### Among crystals of four elements, a crystal with a given maximum zone-centre phonon frequency without LO shift

To find which of 11 crystals of four elements reaches a maximum zone-centre phonon frequency without LO shift of 195.2 cm⁻¹ within 20.0 cm⁻¹, calculations with MACE-MPA-0 in MACE are made candidate by candidate. For each candidate, earlier calculations give the mean nearest-neighbour distance shown in the table.

| candidate | structure | mean nearest-neighbour distance (Å) |
|---|---|---|
| RbScNb2O6 | I-42m | 2.145 |
| YPbPS | P4/mmm | 2.875 |
| Ba2VSbO6 | P4/mmm | 2.187 |
| NaLu2CuO4 | I-4m2 | 2.233 |
| ZrZnCu2Se4 | I-42m | 2.474 |
| ZrHfSiGe | Pm | 2.624 |
| CoNiSiGe | P2_1/m | 2.302 |
| Hg6TeSe3S2 | P3m1 | 2.680 |
| Ti2NbCN2 | Imm2 | 2.119 |
| LiLaCu4Ge4 | P4mm | 2.574 |
| CrInH2O4 | Pm | 1.416 |

Earlier results for crystals of four elements show that those with a larger mean nearest-neighbour distance mostly have a lower maximum zone-centre phonon frequency without LO shift, which guides the choice among these candidates.

To begin with, ZrHfSiGe is calculated and yields 340.5 cm⁻¹.

Too high a result calls for a larger mean nearest-neighbour distance, and Hg6TeSe3S2, with 2.680 Å, gives 226.6 cm⁻¹.

That is too high, so a crystal with a larger mean nearest-neighbour distance comes next: YPbPS, whose mean nearest-neighbour distance is 2.875 Å. It gives 204.7 cm⁻¹.

Since this is within the tolerance of the target value, this crystal is the one that was looked for, found after three runs.